Finding the biaxial strain in the (001) plane that gives Na4CuPdF8 (P-1) a chosen density

In this search, the setting that changes is the biaxial strain in the (001) plane, and the goal is a density of 3.80 g/cm³ for Na4CuPdF8 (P-1), within 0.01 g/cm³. All runs use PBEsol in the unnamed plane-wave code. Only the following settings can be computed: -1.2, 0, +1.2 and +2.4 %.

The first run, at 0 %, gives 3.84 g/cm³.
The value so far is too high. Since stretching a crystal usually lowers its density, the next setting to try is +1.2 %, on the side this points to. It gives 3.79 g/cm³.
The value now falls within the accepted range around the target, so the search is complete after two runs.
Interpolated between the runs, the point of exactly 3.80 g/cm³ lies near +0.96 %.